### Screening of crystals that contain zinc for a set formation energy

The aim is to find, among 11 crystals that contain zinc, one with a formation energy of -0.683 eV/atom, within 0.070 eV/atom. Candidates are calculated one at a time with SevenNet-0 in SevenNet. The table lists the mean atomic mass of each candidate, which is already known.

```
candidate,structure,mean atomic mass (u)
MgZn2O3,C222_1,33.84
Mg6ZnSn,P4/mmm,41.24
Zn2PbSeS2,P3m1,80.18
TiZnBi2O6,P4mm,62.72
Zn5Te2S3,C2,67.83
ZnAl4CdO8,Cm,29.55
Mg2Zn3CdO6,C2,37.76
ZnAg2GeSe2S2,Fmm2,71.98
Zn5Co3Ru2,P-6m2,70.58
Mg2Zn3CdO6,Cm,37.76
ZnInNiSb,P3m1,90.16
```

Among crystals that contain zinc, a higher mean atomic mass has mostly gone with a higher formation energy in earlier results. The search uses this as a guide.

The first candidate is ZnInNiSb, with a formation energy of -0.176 eV/atom. Zn2PbSeS2 follows, as its mean atomic mass of 80.18 u is lower and the last result was too high. The result is -0.634 eV/atom. Here the result falls within the tolerance, identifying this crystal as the one looked for.